Finding the biaxial strain in the (110) plane that gives Li2La2Ti3O10 (I4/mmm) a chosen volume per atom

The target is a volume per atom of 11.55 Å³ for Li2La2Ti3O10 (I4/mmm), with a tolerance of 0.02 Å³. We vary the biaxial strain in the (110) plane and calculate each setting with PBEsol in VASP. Keep in mind that calculations can be run only at -0.75, 0, +0.75 and +1.5 %, so the answer has to be one of these settings.

The search begins at 0 %, with a result of 11.36 Å³. The result so far is too low, and stretching a crystal usually gives it more volume. On that basis the search continues with +1.5 %, which returns 11.60 Å³. The target is now bracketed by 0 % and +1.5 %. A run at +0.75 %, in between, gives 11.48 Å³. The search ends without a match. The target of 11.55 Å³ falls between the results for +0.75 % and +1.5 %, which are neighbours among the available settings, yet both miss it by more than the tolerance. Of the two, +1.5 % comes closest at 11.60 Å³. Interpolating linearly, the target would be reached at about +1.19 %.